You wanted to know which of the 10 crystals that contain caesium has a band gap of 1.4 eV, within 0.1 eV. Since the band gap has to be calculated for one candidate at a time, I ran them one after another with LDA in CP2K.

Earlier calculations give the formation energy for every candidate, and I have collected these in the following table.

| candidate | structure | formation energy (eV/atom) |
|---|---|---|
| CsK3Ag4O4 | Imm2 | -0.8838 |
| Cs2AgBiBr6 | P4/mmm | -1.3625 |
| CsKSe | half-Heusler | -1.0842 |
| Cs2AgSbCl6 | Fm-3m | -1.4962 |
| Cs2SnCl6 | Fm-3m | -1.7612 |
| CsKCa2P2 | Pmmm | -0.6086 |
| Cs2CdSeSO6 | R3m | -1.5787 |
| Cs2ZrZn3F12 | R-3m | -3.0150 |
| CsCdF3 | cubic perovskite | -2.5915 |
| CsLaTe2 | R-3m | -1.5073 |

Among crystals that contain caesium, a higher formation energy has mostly gone with a smaller band gap in earlier results, which helped decide which candidate to try.

The search began with Cs2ZrZn3F12, at 3.6 eV. Being too high, the result pointed to a crystal with a higher formation energy. That was Cs2SnCl6, at -1.7612 eV/atom, with a result of 2.2 eV. A straight line through the last two results puts the target at a formation energy of about -1.0447 eV/atom. Of the crystals left, CsKSe comes nearest, at -1.0842 eV/atom, and it gave 1.8 eV. That is too high, so next I took a crystal with a higher formation energy: CsK3Ag4O4, whose formation energy is -0.8838 eV/atom. It gave 1.5 eV. That makes this crystal the one being looked for, and the search stops here.